## Selecting among crystals that contain aluminium by their minimum direct gap

The question addressed here is which of 15 crystals that contain aluminium reaches a minimum direct gap of 0.707 eV, allowing a deviation of 0.100 eV. Candidates were calculated singly with vdW-DF in SIESTA 5.4.2.

Each candidate is listed below together with its known mean atomic mass.

| candidate | structure | mean atomic mass (u) |
|---|---|---|
| NbAlO4 | P-4m2 | 31 |
| AlGaIn2N4 | Fmm2 | 48 |
| ScAlGa2N4 | R3m | 33 |
| ScAlO3 | cubic perovskite | 24 |
| LaAlO3 | I4/mcm | 43 |
| Al2O3 | R-3c | 20 |
| Al2O3 | R-3 | 20 |
| Al4C3 | R-3m | 21 |
| Al3GaO6 | R3 | 25 |
| AlBN2 | P3m1 | 16 |
| GaAlN2 | P-4m2 | 31 |
| Al2O3 | C2/m | 20 |
| AlBN2 | Cmm2 | 16 |
| AlB3N4 | P-43m | 14 |
| Al2O3 | R3m | 20 |

The selection is guided by earlier results for crystals that contain aluminium: in these, a higher mean atomic mass mostly goes with a smaller minimum direct gap. Starting with AlBN2 (Cmm2), the result is 2.693 eV. The value lies above the target. NbAlO4, whose mean atomic mass is higher at 31 u, is therefore calculated next and gives 2.045 eV. To lower the result, a candidate with a higher mean atomic mass is needed. ScAlGa2N4, at 33 u, gives 1.954 eV. As the result exceeds the target, the search moves to a higher mean atomic mass. The next candidate, LaAlO3 (43 u), yields 3.753 eV. The result for LaAlO3 does not follow the expected trend and moves away from the target. The mean atomic mass is therefore only a partial guide, and further candidates are considered. The next candidate is AlGaIn2N4, selected for its higher mean atomic mass of 48 u, since the previous value was too high. Its result is 0.737 eV. This is the crystal that was looked for, and the search concludes after five runs.